## The mean nearest-neighbour distance of GaGe2SbTe5 (P3m1) as a function of biaxial strain in the (0001) plane

Calculations with rev-vdW-DF2 in Quantum ESPRESSO were used to determine the biaxial strain in the (0001) plane for which GaGe2SbTe5 (P3m1) reaches a mean nearest-neighbour distance of 2.9585 Å, within 0.0020 Å. The available runs are restricted to -1.5, 0, +1.5 and +3 %, and intermediate settings were not computed.

Starting at 0 %, we obtain 2.9270 Å.

It is known that stretching a crystal usually moves its atoms apart. As the value so far is too low, the search turned to +3 %, where the result was 2.9579 Å.

That is close enough to the target, 2.9585 Å, and the search stops here after two runs.